To find the biaxial strain in the (10-10) plane for which the strain normal to the plane of Mg3As2 (P-3m1) is 1.84 % (within 0.20 %), I ran a series of PET-MAD-S 1.6+D3(BJ) calculations in UPET. Only -2, -1, +1 and +2 % can be used as settings.

At +1 %, the first calculation yields -0.74 %. At this point the result was too low. It is known that a crystal that is stretched in a plane usually gets thinner across it, so the next run used -1 % and gave 0.80 %. A linear estimate from the last two points gives about -2.4 %, so I chose the nearest available setting, -2 %. This yields 1.73 %. This is within the tolerance of the target, so I stopped the search here.